# Which of the crystals that contain caesium has the wanted volume per atom

The aim was to find, among 12 crystals that contain caesium, one whose volume per atom is 35.37 Å³ to within 0.90 Å³, calculating candidates one after another with PET-OMat-S in UPET 0.3.1. Below, each candidate is shown with its known mean atomic mass.

```
candidate	structure	mean atomic mass (u)
Cs3SbAsBr9	P3m1	94
Cs2Ag2IBr5	Fmm2	101
CsTaS3	P6_3mc	82
Cs2SnI4Br2	I4/mmm	117
Cs3K9Zn2Se8	Cm	69
CsLiSnN2	P-4m2	57
CsKAu2	P4/mmm	141
CsTlI3	Fm-3m	144
CsRb3CuIrC4	P3m1	69
Cs2MnPtI6	P-3m1	128
Cs7K5In2As6	Pm	90
CsTlF3	Fm-3m	79
```

In earlier results for crystals that contain caesium, the volume per atom was mostly larger where the mean atomic mass was higher. The search uses this as a guide.

Starting with Cs7K5In2As6, we obtain 42.17 Å³. The value is above the target, and the next candidate therefore has a lower mean atomic mass. For Cs3K9Zn2Se8, with 69 u, the result is 35.64 Å³. At 35.64 Å³, Cs3K9Zn2Se8 meets the target, which completes the search.